Searching crystals that contain arsenic for a target density

Among 15 crystals that contain arsenic, we looked for a density of 3.2 g/cm³, within 0.2 g/cm³. The density was computed with PET-OMat-S in UPET for one candidate at a time. The table lists the mean atomic mass of each candidate, which was already known.

| candidate | mean atomic mass (u) |
|---|---|
| TaNbAsP (Cm) | 95 |
| Al3As2P (P3m1) | 44 |
| Y3ZnTlAs2P2 (Cmm2) | 83 |
| GaInAs2 (Aem2) | 84 |
| AlGa3Sb2As2 (P3m1) | 79 |
| In2Pt10AsP (Pmmm) | 163 |
| Rh4SnAs (R-3m) | 101 |
| Cu2AuAsSe4 (P-42m) | 89 |
| MgMnAs2 (R3m) | 57 |
| AlIn6As2N5 (R3m) | 67 |
| Al2BSbAs2 (P3m1) | 56 |
| AlGaInAs3 (Cc) | 73 |
| TaVAsP (Imm2) | 84 |
| LiHgAs (half-Heusler) | 94 |
| Al8Sb3As5 (Cm) | 60 |

For crystals that contain arsenic, earlier results show that the density is mostly higher where the mean atomic mass is higher. The search made use of this. For Al8Sb3As5, the first candidate, the density is 3.8 g/cm³. To lower the result, we chose Al2BSbAs2, whose mean atomic mass is lower (56 u). This gives 4.2 g/cm³. The result for Al2BSbAs2 moved away from the target, against the rule of thumb. The mean atomic mass is not all that counts. To lower the result, we chose Al3As2P, whose mean atomic mass is lower (44 u). This gives 3.2 g/cm³. This is the crystal that was sought.